**Searching among sheets that contain selenium for a target electron affinity**

The question in this part is which of 9 sheets that contain selenium has an electron affinity of 4.4 eV, within 0.1 eV, where the electron affinity is calculated for one candidate at a time with LDA in SIESTA. For the structures, I used geometries that had been relaxed earlier with rev-vdW-DF2. From earlier calculations, the band gap is available for every candidate, as shown in the following table.

```
candidate,form,band gap (eV)
MnGeP2Se6,single layer,0.73
W2Te3Se,2 layers,0.96
WTeSe,2 layers,1.10
Ge2SeS,single layer,1.26
GeSe,single layer,1.13
Sb2Se3,2 layers,0.71
Sc2Ge2Se5,single layer,1.00
SnSe,2 layers,0.81
MoSe2,4 layers,0.96
```

For sheets that contain selenium, earlier results indicate that a larger band gap usually goes together with a smaller electron affinity. This helped in deciding which candidate to try.

I started with GeSe, and its electron affinity comes out as 3.7 eV. As this is too low, a crystal with a smaller band gap was needed, so SnSe (band gap of 0.81 eV) came next and gave 3.8 eV. The value is below the target, so the search moves to a candidate with a smaller band gap. This is Sb2Se3, whose band gap is 0.71 eV, and it gives 4.6 eV. Drawing a straight line through the last two results, the target would be reached at a band gap of about 0.73 eV, so the nearest remaining candidate, MnGeP2Se6 (0.73 eV), was calculated next and gives 4.5 eV. Since this result lies within the tolerance, this crystal is the one being looked for, and the search was complete after four runs.